Finding a crystal with a chosen volume per atom among crystals that contain niobium

Among 12 crystals that contain niobium, we search for one with a volume per atom of 10.88 Å³ within 0.20 Å³, calculating each candidate separately with PBEsol in GPAW. The following table gives the known mean atomic mass of each candidate.

\begin{tabular}{lrr}
\hline
candidate & structure & mean atomic mass (u) \\
\hline
Nb3Ru & Fm-3m & 95 \\
NbRu & CsCl type & 97 \\
NbCo2 & cubic Laves & 70 \\
NbTe2 & CdI2 type & 116 \\
Nb3In & Pm-3n & 98 \\
NbW & rock salt & 138 \\
NbW & Cmmm & 138 \\
NbRu & P4/mmm & 97 \\
NbRu & Cmmm & 97 \\
NbC & rock salt & 52 \\
NbRu3 & Cu3Au type & 99 \\
TiNb & Cmmm & 70 \\
\hline
\end{tabular}

For crystals that contain niobium, earlier results show that a higher mean atomic mass mostly goes with a larger volume per atom, and the choice of candidates followed this trend. The first calculation, for NbRu (Cmmm), gives 15.33 Å³. The result is above the target, so we choose a crystal with a lower mean atomic mass, namely NbCo2 (70 u). It gives 12.25 Å³. The last two results give a linear estimate of about 58 u for the mean atomic mass. Among the candidates left, NbC is closest with 52 u, and its result is 10.95 Å³. The search stopped here, since this crystal gives the required value within the tolerance.